Question: which of 11 sheets that contain tin reaches a band gap of 1.2 eV, to within 0.1 eV? Candidates are run one after another with WC in SIESTA. The mean nearest-neighbour distance of every candidate is already known from earlier calculations:

```
candidate,mean nearest-neighbour distance (Å)
GeSnTe4,2.869
GeSnSe4,2.628
HfSn3S8,2.575
Pt2SnS6,2.419
PtSnTe4,2.756
ZrHfSn2Se8,2.676
ZrTiSnS6,2.469
SnSeS,2.695
PtSnSe4,2.569
Sn2SeS,2.665
TiSn2S6,2.509
```

Earlier results for sheets that contain tin show that those with a larger mean nearest-neighbour distance mostly have a smaller band gap. This helps decide which candidate to try next.

The search begins with PtSnTe4, at 0.0 eV. That is too low, so next comes a crystal with a smaller mean nearest-neighbour distance: ZrTiSnS6, at 2.469 Å. It gives 0.7 eV. Since that is too low, we pick Pt2SnS6, whose mean nearest-neighbour distance is smaller at 2.419 Å. Its result is 2.0 eV. We stopped here without finding a suitable crystal. Judging by the data collected and the rule that guided the choices, a mean nearest-neighbour distance from 2.419 Å to 2.469 Å is what's needed. None of the candidates not yet computed sits in that window. The best we got was 0.7 eV, for ZrTiSnS6.